Using PBE in VASP, we look for the biaxial strain in the (0001) plane that brings the band gap of LuAl2BiO6 (R3) to 3.066 eV, within 0.010 eV. Any answer must be taken from the settings that can actually be run, which are -2.4, -1.2, 0, +1.2 and +2.4 %.

The search begins with a run at 0 %, giving 3.005 eV.

Too low, then, and with one run there is no telling which direction helps. A run at +2.4 % follows and yields 2.850 eV.

The linear estimate based on the last two results is about -0.9 %, so the next run is at -1.2 %, the nearest available setting. It gives 3.071 eV.

The result lies within the tolerance, which ends the search after three runs.